This entry identifies which of 11 crystals of space group P4/mmm has a band gap of 0.9 eV, within 0.2 eV. It calculates the band gap for one candidate at a time with HSE06@PBE in GPAW 26.7.0. Before these calculations, a relaxation with PBEsol fixed the crystal structures. For every candidate, the mean atomic mass is already known and appears in the table.

```
candidate	mean atomic mass (u)
K2HBr	39.8
Tl2SnPbI6	149.6
BaCaHf2O6	63.0
Tl2BrCl	131.0
Rb2ClF	56.3
BaSrCl4	61.1
Cs2CdSnCl6	71.0
Mg3ZnO4	25.3
Cs2SrSnCl6	68.5
SrPbF4	61.8
Rb2PdBr4	85.3
```

In earlier results for crystals of space group P4/mmm, the band gap is mostly smaller when the mean atomic mass is higher. The candidates are chosen with this in mind.

The search starts with SrPbF4, whose band gap comes out at 5.6 eV. The value is too high, so Tl2SnPbI6, with a higher mean atomic mass of 149.6 u, comes next and gives 0.9 eV. The search ends here, after two runs, with this crystal as the answer.